# Search among crystals of space group Cmmm that contain ruthenium for a target minimum optical phonon frequency

Sought: a crystal among 12 crystals of space group Cmmm that contain ruthenium whose minimum optical phonon frequency is 115 cm⁻¹, within 3 cm⁻¹. The minimum optical phonon frequency is obtained with PBEsol in the unnamed code, for one candidate at a time.

The volume per atom of each candidate, known from earlier calculations, is listed in the following table.

```
candidate,volume per atom (Å³)
Pd2Ru3Si3Ge2,13.38
Al7Ru,15.04
Al3CuRu2,13.04
CuRuMo2,13.85
Al3PtRu2,13.39
VRu2WO8,10.31
IrRuO4,10.39
RuWO4,10.70
Ta2CuRu,15.05
TiAl5Ru6,13.34
Nb2CuRu,15.01
Al3CoRu2,12.62
```

Earlier results for crystals of space group Cmmm that contain ruthenium show that those with a larger volume per atom mostly have a lower minimum optical phonon frequency. This was used to guide the choice of candidates. The search begins with Al3CuRu2, which gives 133 cm⁻¹. Since the value is too high, a candidate with a larger volume per atom is chosen. CuRuMo2 (13.85 Å³) gives 70 cm⁻¹. A straight line through the last two results puts the target at a volume per atom of about 13.27 Å³. Of the remaining candidates, TiAl5Ru6 comes closest (13.34 Å³), and it gives 114 cm⁻¹. The target of 115 cm⁻¹ is matched within the tolerance by this crystal, and the search was closed after three runs.